**Locating the pressure at which CdTe (wurtzite) reaches a set band gap**

Using VASP with PBE, we vary the pressure for CdTe (wurtzite) until its band gap comes to 0.65 eV, within 0.01 eV. Runs are possible only at 0, 0.5, 1 and 1.5 GPa, so the answer is limited to these settings.

Starting from 1 GPa, the calculation returns 0.69 eV. The first value is too high, and one point gives no direction. The run at 1.5 GPa returns 0.73 eV. A linear estimate from the last two runs puts the target near 0.50 GPa. We run at 0.5 GPa, the closest available setting, and obtain 0.65 eV. This is within the tolerance, so the search stops here.